# The biaxial strain in the (001) plane at which SiGe (zinc blende) reaches a target strain normal to the plane

The question here is which biaxial strain in the (001) plane sets the strain normal to the plane of SiGe (zinc blende) to -0.39 %, within 0.08 %, and we answer it with LDA calculations in the unnamed code. Calculations are possible at -1, -0.5, +0.5 and +1 % and at no intermediate or further settings.

At -0.5 %, the first run yields 0.38 %. The value so far is too high. Since a crystal that is stretched in a plane usually gets thinner across it, the next run moves to +0.5 %, which gives -0.39 %. The value falls within the tolerance, and the search concludes here.